Here we search for the pressure that gives RbI (rock salt) a band gap of 5.93 eV, within 0.01 eV. Each run is a calculation with G0W0@LDA in ABINIT 10.8.3. Keep in mind that the structures were first relaxed with r2SCAN, and only then were the values calculated with another method. Only the settings 0, 0.5, 1 and 1.5 GPa can be used for the runs, so we have to pick from this list.

The first run, at 0 GPa, gives 5.87 eV. Here is what we know so far: the first run used the end of the range, and its value is too low. The remaining settings all lie on one side of it. Trying 1 GPa next, we get 5.99 eV. With a straight line through the two latest results, we expect the target near 0.50 GPa. The nearest setting we have is 0.5 GPa, and there we get 5.93 eV. Good, that lies within the tolerance of the target value. The search ends here.

Here are all the runs from this walkthrough, shown in the order we ran them.

<table>
<tr><th>pressure (GPa)</th><th>band gap (eV)</th></tr>
<tr><td>0</td><td>5.87</td></tr>
<tr><td>1</td><td>5.99</td></tr>
<tr><td>0.5</td><td>5.93</td></tr>
</table>